One candidate at a time, the band gap of 13 crystals that contain tellurium is calculated with r2SCAN in GPAW 26.7.0 until one comes to 1.1 eV, within 0.1 eV. Before these calculations, all structures were relaxed with PBEsol.

The table below lists the mean atomic mass already known for each candidate.

```json
[
  {"candidate": "BeTe (zinc blende)", "mean atomic mass (u)": 68.31},
  {"candidate": "Zn3Be3TeSe3S2 (P31m)", "mean atomic mass (u)": 54.32},
  {"candidate": "ZrTeO4 (Cmmm)", "mean atomic mass (u)": 47.14},
  {"candidate": "Cr2SbTe (P-6m2)", "mean atomic mass (u)": 88.34},
  {"candidate": "CdSnTeSe (R3m)", "mean atomic mass (u)": 109.42},
  {"candidate": "CdPbTeSe (P3m1)", "mean atomic mass (u)": 131.55},
  {"candidate": "CuTe (rock salt)", "mean atomic mass (u)": 95.57},
  {"candidate": "Hg4TeS3 (P-43m)", "mean atomic mass (u)": 128.27},
  {"candidate": "MnZnTe2 (R-3m)", "mean atomic mass (u)": 93.88},
  {"candidate": "KCuTe (P6_3/mmc)", "mean atomic mass (u)": 76.75},
  {"candidate": "Hg4Te2SeS (Pm)", "mean atomic mass (u)": 146.07},
  {"candidate": "BaCuTeF (P4/nmm)", "mean atomic mass (u)": 86.87},
  {"candidate": "Tl3SbTe3 (R3m)", "mean atomic mass (u)": 159.67}
]
```

Earlier results for crystals that contain tellurium show that those with a higher mean atomic mass mostly have a smaller band gap. This guides the choice.

1. First calculated: MnZnTe2, at 0.0 eV.
2. The result falls short of the target. Next is a crystal with a lower mean atomic mass, Zn3Be3TeSe3S2 (54.32 u), which gives 3.0 eV.
3. Linear estimate: mean atomic mass about 79.37 u. Nearest remaining candidate: KCuTe, at 76.75 u. Result: 1.1 eV.

It matches the target of 1.1 eV. Search complete after three runs.